At which share of Zn replaced by Mg does the lattice parameter a of Zn3CdSe2S2 (Cmm2) come to 8.1928 Å, within 0.0200 Å? This was determined from PBEsol calculations in Quantum ESPRESSO. Only the settings 0, 33.3, 66.7 and 100 % are accessible in the present set of runs.

The first run, at 0 %, gives 7.9092 Å.

66.7 % was tried next, because the first run, made at the end of the range of settings, gave a value that was too low and left candidates on one side only. It gave 8.1908 Å. The result agrees with the target of 8.1928 Å within the tolerance, so the search stopped here.